## Screening of crystals of three elements for a chosen density

Target: a density of 6.231 g/cm³, within 0.200 g/cm³. Candidates: 15 crystals of three elements. Each is calculated in turn with r2SCAN+rVV10 in VASP.

For each candidate, the mean atomic mass is already known. It is given below.

```
candidate,structure,mean atomic mass (u)
K4PbO4,P-1,47.51
TiTeSe,P-6m2,84.81
AlB3Sb4,Pmm2,68.31
VPt2S6,C2/m,70.38
La3LuS4,Pm-3m,89.99
NbPtSe4,P2/m,100.64
W3MoS8,P-6m2,75.33
Mg2Sc6N,Fm-3m,36.93
SiSeS,P3m1,46.37
SnPb3O6,R3,83.63
TaAlRu2,P4/mmm,102.52
TiSnS4,P-3m1,49.14
YPdSn,half-Heusler,104.68
B4AsN3,Amm2,20.02
NiPS4,C2/m,36.32
```

Earlier results cover crystals of three elements. Within this group, the density is mostly higher when the mean atomic mass is higher. This trend guides the next choice.

1. The search starts with YPdSn. The calculated density is 7.276 g/cm³.
2. Since the value is too high, NbPtSe4 follows. Its mean atomic mass of 100.64 u is lower. The calculation gives 7.370 g/cm³.
3. The result for NbPtSe4 moved away from the target. This goes against the rule of thumb. The mean atomic mass is not all that counts. Since the value is too high, La3LuS4 follows. Its mean atomic mass of 89.99 u is lower. The calculation gives 6.266 g/cm³.

This is the crystal looked for. The search concludes.